The task was to find the biaxial strain in the (001) plane that brought the volume per atom of Al2CoRu (P4/mmm) to 12.11 Å³, within 0.02 Å³. Calculations were done with r2SCAN in VASP. Only the settings -2.4, -1.6, -0.8 and 0 % were accessible to the calculations.

We started at 0 %, which gave 12.34 Å³.

-1.6 % came next and gave 12.11 Å³. It was chosen because the value had been too high and stretching a crystal usually gives it more volume.

The value was within the tolerance, which ended the search.